Can one of 13 crystals that contain tin reach an effective electron mass of 0.642 mₑ? A match within 0.020 mₑ counts. We test candidates one after another with PBEsol, run in the unnamed code.

Past calculations have worked out the band gap for each of these crystals. The table below collects them.

```
candidate            band gap (eV)
SnSiO4 (Pc)                    2.8
Sr2ZrSnO6 (Amm2)               2.7
TiSiSn2O8 (P3m1)               3.0
Mg2Cd2SiSnO8 (Imm2)            1.3
Sn3N4 (P31c)                   0.3
SiSn6O8 (F-43m)                1.3
SnC7 (P-43m)                   1.3
Mg2SiSnN4 (P2_1)               2.3
Si7SnC8 (Pm)                   1.4
Mg2SnS3 (Immm)                 0.9
ZrTiSn2O6 (P4mm)               1.5
SiGe2SnO8 (P3m1)               2.7
Zr2SiSnO8 (Cmm2)               2.8
```

The choice follows a trend seen in earlier results for crystals that contain tin. In these crystals, the effective electron mass mostly rises with the band gap. A larger band gap usually means a larger effective electron mass.

1. Si7SnC8 comes first. It gives 0.350 mₑ.
2. That is too low. So the next crystal should have a larger band gap. We pick Mg2SiSnN4, with 2.3 eV. It gives 0.275 mₑ.
3. Against expectation, Mg2SiSnN4 moved the value away from the target. The band gap is only part of the story. We keep looking. To bring the value up, we need a larger band gap. TiSiSn2O8 has 3.0 eV and gives 0.727 mₑ.
4. That is too high. So the next crystal should have a smaller band gap. We pick SnSiO4, with 2.8 eV. It gives 0.642 mₑ.

That is close enough to 0.642 mₑ. The search among the crystals ends here.